**A crystal with a given defect formation energy among gallium vacancies**

We search 14 gallium vacancies for a defect formation energy of 2.7 eV, allowing 0.2 eV. One candidate at a time is calculated with PBE in VASP.

Earlier calculations give the outward shift of the neighbours of each candidate:

```
candidate,crystal structure,defect,mean outward shift of neighbours (Å)
GaAlN2,R-3m,"Ga vacancy, cell of 27 atoms",0.12
AlGaInP3,Cm,"Ga vacancy, cell of 35 atoms",-0.07
Al2GaBAs4,Pm,"Ga vacancy, cell of 31 atoms",-0.23
AlGaIn2N4,P3m1,"Ga vacancy, cell of 31 atoms",0.29
Zr2Ga,I4/mcm,"Ga vacancy, cell of 23 atoms",0.00
Ga2InN3,P3m1,"Ga vacancy (site 4 of 4), cell of 35 atoms",0.33
Al2GaN3,Cm,"Ga vacancy (site 2 of 2), cell of 35 atoms",0.16
Al2Ga3AsP4,Imm2,"Ga vacancy (next to 1 As and 3 P), cell of 29 atoms",-0.16
Ti2GaAs3,P-6m2,"Ga vacancy, cell of 23 atoms",0.00
GaInN2,P3m1,"Ga vacancy, −1% biaxial strain in the (0001) plane, cell of 35 atoms",0.32
AlGa3Sb2As2,Pmm2,"Ga vacancy (site 2 of 3), cell of 31 atoms",-0.29
GaP,I-4m2,"Ga vacancy, +1.2% biaxial strain in the (001) plane, cell of 31 atoms",-0.07
Ga3AlN4,Cm,"Ga vacancy (site 3 of 6), cell of 31 atoms",0.20
Ga3BiP2,I-4m2,"Ga vacancy (next to 2 Bi and 2 P), cell of 29 atoms",-0.28
```

For gallium vacancies, earlier results link outward shift of the neighbours and defect formation energy: where the outward shift of the neighbours is larger, the defect formation energy is mostly higher. This trend guides the choice. Starting with the Ga vacancy in Al2GaN3, the defect formation energy comes out as 7.0 eV. The result is too high. With a smaller outward shift of the neighbours of -0.23 Å, the Ga vacancy in Al2GaBAs4 is next and gives 2.7 eV. After two runs, the Ga vacancy in Al2GaBAs4 gives 2.7 eV and meets the target.